The aim is a minimum direct gap of 2.680 eV for BaSrTi2O6 (Pm), within 0.009 eV. The biaxial strain in the (001) plane required is searched for with PBE in ABINIT 10.8.3. Calculations are available for -1.2, 0, +1.2 and +2.4 % only.

At +2.4 %, the first run yields 2.300 eV. A value that is too low was obtained in the first run, which used the extreme setting. Only one side is therefore left, and +1.2 % is run next, giving 2.411 eV. A linear estimate from the last two runs places the target at about -1.7 %, so the nearest available setting, -1.2 %, is used. It gives 2.677 eV. This result lies within the tolerance, so no further runs are made.